This section searches 11 crystals that contain tungsten for a c-axis phonon-limited resistivity at 300 K of 42.4 μΩ cm, within 2.0 μΩ cm. Calculations are done individually with the unnamed plane-wave code, using PBEsol.

Values of Fermi velocity for each candidate, from earlier calculations, are listed below.

```
candidate  structure  mean Fermi velocity (×10⁵ m/s)
WMoB            P3m1                             5.8
WMoN2           P3m1                             3.7
WMoN             R3m                             4.1
Ti2InW        P4/mmm                             3.4
WMo2          I4/mmm                             7.3
NbWMo           I4mm                             8.1
WGe2          I4/mmm                             4.7
Ti2CuW        P4/mmm                             3.3
VWPC             R3m                             3.5
Ta2W           P-3m1                             4.8
WMoGe            R3m                             3.4
```

Among crystals that contain tungsten, a higher Fermi velocity has mostly been found together with a lower c-axis phonon-limited resistivity at 300 K in earlier results. This trend is used to select candidates.

1. First run: WMoGe, with a c-axis phonon-limited resistivity at 300 K of 80.7 μΩ cm.
2. Since the value is above the target, WMoB is chosen next for its higher Fermi velocity of 5.8 ×10⁵ m/s. It yields 8.8 μΩ cm.
3. Fitting a straight line to the last two points, the target corresponds to a Fermi velocity near 4.7 ×10⁵ m/s. WGe2, at 4.7 ×10⁵ m/s, is the nearest candidate left and yields 23.4 μΩ cm.
4. Below target. Next is WMoN2, with a lower Fermi velocity (3.7 ×10⁵ m/s). Result: 43.6 μΩ cm.

The crystal therefore matches the target, and no further candidates are needed.